# Finding a crystal with a chosen maximum zone-centre phonon frequency without LO shift among crystals of space group P2_1

Which of 16 crystals of space group P2_1 had a maximum zone-centre phonon frequency without LO shift of 414.3 cm⁻¹, within 20.0 cm⁻¹? To find out, we calculated the maximum zone-centre phonon frequency without LO shift of one candidate at a time, using MACE-MPA-0 in MACE.

The table below lists the mean atomic mass of each candidate, which was already known before the search.

```
candidate   mean atomic mass (u)
AlNO4                       17.5
NbGaSi2                     54.7
Zr2TeSO2                    62.4
HfNbO4                      55.9
FePtSiGe                    87.9
HfNbNO3                     55.6
ScTaO4                      48.3
MnMoSi2                     51.8
VMnSi2                      40.5
FePdAs2Se2                  78.3
CrAlFeSb                    64.1
GaRu2P                      75.7
ZrNbO4                      41.4
CrMoSiGe                    62.2
PdRuGe2                     88.2
TiNbO4                      34.1
```

We used a trend seen in earlier results for crystals of space group P2_1: those with a higher mean atomic mass mostly had a lower maximum zone-centre phonon frequency without LO shift. This guided which candidate we picked. We began with GaRu2P and obtained a maximum zone-centre phonon frequency without LO shift of 373.3 cm⁻¹. The last value was too low, so we looked for a lower mean atomic mass. With 64.1 u, CrAlFeSb fit, and it gave 291.4 cm⁻¹. Here the rule of thumb failed: the result for CrAlFeSb was further from the target than before. Other things besides the mean atomic mass played a part, so we went on. We were below the target. Following the rule of thumb, we tried MnMoSi2, whose mean atomic mass of 51.8 u is lower. The result was 419.1 cm⁻¹. Its result fell within the tolerance of the target, and we ended the search after three runs.